Question: at what pressure does the band gap of Cs2GePbI6 (P4/mmm) reach 0.3 eV, within 0.1 eV? I answered this with PBE calculations in VASP. Only 0, 1.5, 3 and 6 GPa can be run, and nothing in between.

I began at 0 GPa and got 0.9 eV. Too high at the extreme setting means the remaining settings are all on one side. The next run uses 3 GPa and returns 0.3 eV. The target was 0.3 eV, and this result is within the tolerance, which ends the search.